### Al4C3 (R-3m): mean nearest-neighbour distance controlled by strain along [0001] under uniaxial stress

We sought the strain along [0001] under uniaxial stress at which the mean nearest-neighbour distance of Al4C3 (R-3m) reaches 1.990 Å within 0.002 Å, using PBE calculations in VASP. Calculations are available only at the following settings: -2, -1, 0, +1 and +2 %.

The first run, at -1 %, gives 1.967 Å. Because stretching a crystal usually moves its atoms apart, a value that is too low indicates on which side the target lies. The next run was therefore made at +1 % and yielded 1.982 Å. Drawing a straight line through the two most recent runs gives an estimate of about +2.1 %. The nearest setting available is +2 %, which yields 1.990 Å. The result is within the tolerance, so no further runs were required.